On the strain along [0001] under uniaxial stress at which GeTe (R3m) attains a set minimum optical phonon frequency

Sought: the strain along [0001] under uniaxial stress at which the minimum optical phonon frequency of GeTe (R3m) reaches 117.82 cm⁻¹, within 0.70 cm⁻¹. This is answered by calculations with r2SCAN in the unnamed code. No settings other than 0, +1.2, +2.4 and +3.6 % are available for runs.

The search begins at 0 %, which gives 107.58 cm⁻¹. The result from the first run, made at one end of the settings, is too low. The search is thus confined to one side, and +1.2 % follows. The value obtained is 112.79 cm⁻¹. A straight line through the two latest results meets the target at about +2.4 %. The setting +2.4 % is taken as nearest and gives 117.47 cm⁻¹. The target of 117.82 cm⁻¹ is met within the tolerance. The search is complete after three runs.